# Finding a target surface energy among films that contain manganese

I looked for a crystal with a surface energy of 1.19 J/m², within 0.08 J/m², among 13 films that contain manganese, working through them one at a time with r2SCAN in the unnamed code.

The following table gives the mean nearest-neighbour distance of all the candidates, as found in earlier calculations.

```
candidate         crystal structure    film  mean nearest-neighbour distance (Å)
La2MgMnO6(11-20)                R-3   5.5 Å                                1.957
MnNi3(311)               Cu3Au type   5.3 Å                                2.420
MnPt3(111)               Cu3Au type   9.1 Å                                2.728
MnNiF6(11-20)                   R-3   9.9 Å                                1.809
Mn2As2O7(110)                  C2/m  10.4 Å                                1.760
MnZn4Se5(11-20)                 R3m   6.1 Å                                2.412
Mn2ZnO6(10-11)                P-31m  11.9 Å                                1.800
Mn2Al(110)                   I4/mmm   9.7 Å                                2.337
MnAl2Ni(110)                 P4/mmm   7.9 Å                                2.468
MnInCu4(10-10)               P6_3mc  12.7 Å                                2.535
MnAl2Si(10-10)             P6_3/mmc   3.4 Å                                2.224
MnRhSb(110)            half-Heusler   4.2 Å                                2.501
Sr3MnN3(0001)                P6_3/m   5.2 Å                                2.077
```

Earlier results for films that contain manganese show that those with a larger mean nearest-neighbour distance mostly have a higher surface energy, and I used this to guide the choice.

The first candidate was MnInCu4(10-10), with a surface energy of 1.43 J/m². To bring the value down, the next candidate needed a smaller mean nearest-neighbour distance, so I took MnNi3(311) (2.420 Å), which gave 2.53 J/m². MnNi3(311) did not behave as the rule of thumb suggested and moved the result away from the target. Evidently the mean nearest-neighbour distance is not the whole story, and I kept going. Since the result was above the target, I moved to MnNiF6(11-20), with a smaller mean nearest-neighbour distance of 1.809 Å, and got 1.15 J/m². This is therefore the crystal the search was meant to find, reached after three runs.